The target is a minimum direct gap of 2.357 eV for Sb2S2O (single layer), with a tolerance of 0.008 eV. The strain along the line at right angles to a shortest lattice vector under uniaxial stress is varied, and each setting is calculated with r2SCAN in GPAW 26.7.0. Only the values 0, +1.2, +2.4 and +4.8 % can be sampled in the calculations.

A first run at 0 % yields 2.273 eV. Run one used the outermost setting, and the value came out too low. The remaining settings are all on one side. The search moved to +1.2 %. This run gave 2.318 eV. From a straight line through the last two points, the target lies at about +2.2 %. The run at +2.4 % gives 2.361 eV. This is within the tolerance of the target. The search ends here.